The task was to find the biaxial strain in the (001) plane that brought the mean nearest-neighbour distance of ZrTaCu2 (P4mm) to 2.6840 Å, within 0.0010 Å. Calculations were done with EAM in LAMMPS. Only the settings 0, +1, +2 and +3 % were accessible to the calculations.

The first run, at +2 %, gave 2.6972 Å. The result so far was too high. It is known that stretching a crystal usually moves its atoms apart, so +1 % was chosen next and gave 2.6895 Å.

A straight line through the last two runs reached the target at about +0.3 %. The nearest available setting was 0 %, which gave 2.6835 Å. This was within the tolerance, and the search ended after three runs.